# Volume per atom of SiSe2 (Ibam) as a function of biaxial strain in the (100) plane

Question: at which biaxial strain in the (100) plane does the volume per atom of SiSe2 (Ibam) reach 28.269 Å³, within 0.090 Å³? Calculations with rev-vdW-DF2 in VASP answer it. The set of possible settings is fixed. It consists of -1.5, 0, +1.5 and +3 %.

The first run is at 0 %. It gives 27.657 Å³.

Because stretching a crystal usually gives it more volume and the current value is too low, the next setting to try is +3 %. This yields 28.823 Å³.

From the last two runs, a straight line puts the target at about +1.6 %. At +1.5 % the value is 28.239 Å³.

The tolerance is met. The search stops here.